The aim is to find, among 10 crystals of space group P2/m, one with a band gap of 4.698 eV, within 0.200 eV. Candidates are calculated one after the other with HSE06@PBE in GPAW 26.7.0. Before these calculations, all structures had been relaxed with PBEsol.

The following table gives the mean atomic mass of each candidate, known before the search.

```
candidate   mean atomic mass (u)
NaLiNb2N4                     34
Mg3SbAs                       54
Zr3SiO8                       36
MgInSe2I                      85
CaY2Te2Se2                    90
BaSrP4O12                     30
GaAlP2                        40
GaAlN2                        31
GaAlAs2                       62
Pb4Te2SeS                    149
```

The search is guided by earlier results for crystals of space group P2/m, in which a higher mean atomic mass mostly came with a smaller band gap. The calculation for CaY2Te2Se2 comes first and yields 1.736 eV. The value is too low. The candidate Zr3SiO8 has a lower mean atomic mass, 36 u, and its result is 4.650 eV. The crystal meets the criterion, so no further candidate is needed. Total: two runs.